To find a density of states near the Fermi level of 0.279 states/eV per atom, within 0.010 states/eV per atom, among 12 crystals of space group Pmm2, we evaluate the candidates one at a time with LDA in CP2K.

Previous calculations fix the mean nearest-neighbour distance of every candidate. The table below gathers these results.

```
candidate  mean nearest-neighbour distance (Å)
Cr2PIBr2                                  2.45
Cr2AsIBr2                                 2.49
Cu3Ag3Sn2                                 2.71
Cr2SbIBr2                                 2.55
Ni3Cu3Sb2                                 2.56
VCuSeS                                    2.27
Cr2BiIBr2                                 2.57
Cr2SeI2O                                  2.36
BSi2N                                     1.77
Ga4As2PN                                  2.12
Si3GeC4                                   1.86
Si4GeC3                                   1.94
```

Among crystals of space group Pmm2, a larger mean nearest-neighbour distance mostly goes with a higher density of states near the Fermi level, as earlier results show. The search uses this to pick candidates.

1. We begin with Ni3Cu3Sb2 and obtain 0.523 states/eV per atom.
2. To bring the result down, the next candidate is Si4GeC3, whose mean nearest-neighbour distance of 1.94 Å is smaller. It gives 0.115 states/eV per atom.
3. A straight line through the last two results puts the target at a mean nearest-neighbour distance of about 2.19 Å. Of the candidates left, Ga4As2PN comes nearest with 2.12 Å, and it gives 0.186 states/eV per atom.
4. The linear estimate from the two latest results points to a mean nearest-neighbour distance near 2.36 Å. The closest remaining candidate is Cr2SeI2O, at 2.36 Å, which yields 0.450 states/eV per atom.
5. A linear estimate calls for a mean nearest-neighbour distance of about 2.20 Å. The nearest candidate still untried is VCuSeS, at 2.27 Å, and its result is 0.444 states/eV per atom.

No untried candidate has a mean nearest-neighbour distance between 2.12 Å and 2.27 Å, the range in which the results so far and the guiding rule place the wanted crystal. The search therefore ends here, after five runs. It comes closest to the target of 0.279 states/eV per atom with Ga4As2PN, at 0.186 states/eV per atom.